**The biaxial strain in the (0001) plane that gives CuPtSn2 (P-3m1) a chosen Fermi velocity**

The task is to find a biaxial strain in the (0001) plane for CuPtSn2 (P-3m1). At that biaxial strain in the (0001) plane, the Fermi velocity should be 8.539 ×10⁵ m/s, within 0.060 ×10⁵ m/s. Calculations with PBEsol in VASP 6.6.1 answer this. The settings at which a calculation may be performed are restricted to -1.6, -0.8, 0, +0.8 and +1.6 %.

The search begins at 0 %. There the value is 9.166 ×10⁵ m/s. The value is above the target. The direction is not yet known. A second run at −1.6 % gives 9.715 ×10⁵ m/s. A linear estimate from the last two runs points to about +1.83 %. The run at +1.6 % is the nearest possible. Its value is 8.536 ×10⁵ m/s. The target is met within the tolerance. That ends the search after three runs.